Search for the pressure at which Bi4Te4SeS (C2/m) reaches a target lattice parameter c

The pressure at which the lattice parameter c of Bi4Te4SeS (C2/m) equals 7.1596 Å within 0.0100 Å is sought. Calculations are carried out with PBE+D3(BJ) in VASP 6.6.1. Calculations can be performed only at 0, 2, 4, 6 and 8 GPa.

The first run is made at 0 GPa and gives 7.3975 Å.

The value obtained so far is too high. Since pressure usually shortens the lattice parameters, the next run is made with 4 GPa, which gives 7.2369 Å.

A straight line through the last two runs reaches the target at about 5.9 GPa. The nearest available setting, 6 GPa, is used next and gives 7.1647 Å.

This is within the tolerance around the target of 7.1596 Å, and the search is ended after three runs.